The question is which pressure brings the lattice parameter c of Al6Cu2Ru (I4/mmm) to 17.5799 Å within 0.0100 Å. I calculate this with vdW-DF-cx in SIESTA. Only the settings 0, 1.5, 3 and 4.5 GPa can be calculated here.

The first run, at 0 GPa, gives 17.7258 Å. The last result was too high. Since pressure usually shortens the lattice parameters, the target lies toward 1.5 GPa, and that run gave 17.6494 Å. Drawing a straight line through the last two results, I expect the target at about 2.9 GPa. At 3 GPa, the nearest setting, I get 17.5741 Å. This result is within the tolerance, which ends the search after three runs.